For TiO2 (Fd-3m), we look for the pressure at which the density comes to 1.76 g/cm³ within 0.01 g/cm³. All runs use Buckingham and are done in LAMMPS. Runs can be done at 0, 1.5, 3 and 4.5 GPa, but not at any setting in between or beyond.

Our starting point is 0 GPa, which gives 1.73 g/cm³. Physics helps here: pressure raises the density. As the current value is too low, we move to 3 GPa. The result is 1.79 g/cm³.

From a straight line through the two latest results, the target should be reached at about 1.5 GPa. Running at 1.5 GPa, the nearest option, gives 1.76 g/cm³. This result is close enough, so no further runs are needed.